# Finding the share of Ga replaced by In that gives GaP (zinc blende) a desired density

The question addressed here is at which share of Ga replaced by In the density of GaP (zinc blende) reaches 4.28 g/cm³, within 0.03 g/cm³, and it is answered by AM05 calculations in SIESTA. Calculations are available only at 0, 25, 50, 75 and 100 %, so the answer can be given only in terms of these settings.

At 100 %, the initial run produces 4.68 g/cm³.

With the first run at one end of the range producing a value that was too high, only settings lying on one side were left to examine. Of these, 75 % came next, and the result was 4.57 g/cm³.

Drawing a straight line through the two most recent runs places the target at roughly 9 %, so the next run is made at the nearest available setting, 0 %, and gives 4.08 g/cm³.

From a straight line through the last two results, the target should be reached at about 31 %, and the run at the nearest available setting, 25 %, yields 4.27 g/cm³.

This falls within the tolerance around the target of 4.28 g/cm³, so the search closes after four runs.